Calculations with PBE in Quantum ESPRESSO 7.5 are used to find the biaxial strain in the (110) plane at which Al2NiCu (P4/mmm) has a maximum zone-centre phonon frequency without LO shift of 373.1 cm⁻¹, to within 3.0 cm⁻¹. No settings other than -4.5, -3, -1.5 and 0 % were considered in the runs.

Starting at -1.5 %, a value of 354.8 cm⁻¹ is obtained. With the value too low and only one run available, the direction is unknown. A second run is therefore made at -4.5 %, giving 390.3 cm⁻¹. The target is estimated at about -3.0 % by a straight line through the last two points. A run at -3 %, the nearest available setting, gives 372.2 cm⁻¹. With this, the tolerance is satisfied. In total, three runs were made.